At which biaxial strain in the (100) plane does the strain normal to the plane of Cd3Hg2Te5 (R3m) come to 1.421 %, within 0.200 %? This is determined from PBE calculations carried out in VASP 6.6.1. Only the settings -2, -1, +1 and +2 % are accessible to the calculations.

Starting at +2 %, the calculation returns −1.693 %. The current value is too low. It is known that a crystal that is stretched in a plane usually gets thinner across it. The search therefore moves to −1 %, which yields 0.898 %. Linear estimation from the last two results places the target near −1.6 %. The closest setting available is −2 %, where the value is 1.756 %. Neither −2 % nor −1 % gives a result within the tolerance, although they are neighbouring settings and the target, 1.421 %, lies between their results. The closest result is 1.756 %, for −2 %. A linear estimate places the target at about −1.6 %.